For MoTe2 (P6_3/mmc), the number of layers is varied until the band gap comes to 1.005 eV within 0.010 eV. Method: r2SCAN+rVV10, program: VASP. No settings other than 1, 2, 3 and 4 layers can be run.

The first run is made at 2 layers. Result: 1.132 eV. The value is above the target. A second run at 1 layer is made to find the direction and gives 1.170 eV. The last step went the wrong way, so 3 layers, on the other side, is tried next. It gives 1.008 eV. This meets the target of 1.005 eV within the tolerance. No further runs were made.